# Finding the biaxial strain in the (001) plane at which MgF2 (rutile) reaches a target band gap

Question: what biaxial strain in the (001) plane gives MgF2 (rutile) a band gap of 7.985 eV, within 0.007 eV? The runs below use r2SCAN as implemented in GPAW 26.7.0. Before these calculations, all structures were relaxed with PBEsol. I can run calculations only at the following settings: -1, -0.5, 0, +0.5 and +1 %.

My first run is at 0 %. It gives 8.041 eV. The value is above the target. To find the direction, I run a second point at +0.5 %, which gives 8.005 eV. A linear estimate from the two latest runs gives about +0.78 %. The closest setting I can use is +1 %. It gives 7.969 eV. Outcome: no suitable setting. +0.5 % and +1 % are neighbouring settings whose results enclose 7.985 eV, but each misses the tolerance. Best of the two is +1 % (7.969 eV). By linear interpolation the target would be met at about +0.78 %.